The task is to find the pressure at which Al3B5As8 (Pm) has a lattice parameter c of 8.931 Å, to within 0.020 Å. The lattice parameter c is calculated with LDA in SIESTA 5.4.2. Keep in mind that the crystal can be computed at 0, 2, 4 and 6 GPa only.

The first run, at 0 GPa, gives 9.127 Å.
The value so far is too high. Since pressure usually shortens the lattice parameters, the next setting to try is 4 GPa, which gives 8.806 Å.
A linear estimate based on the last two runs gives about 2.4 GPa. Running at the nearest setting, 2 GPa, yields 8.936 Å.
Since this value lies within the tolerance, no further run is needed.